Screening crystals of space group I-4m2 by their maximum zone-centre phonon frequency without LO shift

The task is to find, among 10 crystals of space group I-4m2, a crystal whose maximum zone-centre phonon frequency without LO shift is 924 cm⁻¹, allowing a deviation of 20 cm⁻¹. We calculate the candidates one after another with MACE-MPA-0 in MACE.

The following table gives the bulk modulus for every candidate. These values were obtained in earlier calculations.

```
candidate   bulk modulus (GPa)
GaIn2Sb2P                   50
MgTi2Ga                     94
TiNbSiGeO8                 191
CaCoNiP2                    99
NaLiLu2O4                  106
ScPbSe2I                    36
NiPtSi                     173
CdHgTeSe                    36
Cd5Te4Se                    34
MnMoN                      156
```

It helps to know a trend seen in earlier results for crystals of space group I-4m2: a higher bulk modulus usually comes with a higher maximum zone-centre phonon frequency without LO shift. We rely on this trend when picking candidates. A first calculation is made for ScPbSe2I. The result is 212 cm⁻¹. Because this is too low, the next run is for TiNbSiGeO8, a crystal with a higher bulk modulus (191 GPa). It yields 918 cm⁻¹. This crystal meets the target within the tolerance, which concludes the search.